## The share of As replaced by Sb at which GaIn4As5 (Imm2) reaches the wanted formation energy

Our aim was to tune the share of As replaced by Sb until the formation energy of GaIn4As5 (Imm2) came within 0.0030 eV/atom of -0.0754 eV/atom. All runs were done in VASP with PBEsol. The runs were limited to 0, 40, 60, 80 and 100 %, so no other settings were available to us.

The run at 0 % comes out at -0.2099 eV/atom. The value from the first run, at the extreme setting, was too low. With only one direction left to go, we moved on to 60 %. This run gave -0.1094 eV/atom. The linear estimate from the last two runs is about 80 %. We used 80 %, the nearest available setting, which gives -0.0851 eV/atom. We moved in the right direction, just not far enough. Going on to 100 % gives -0.0770 eV/atom. That does it. 100 % gives -0.0770 eV/atom, and we reached the target of -0.0754 eV/atom in four runs.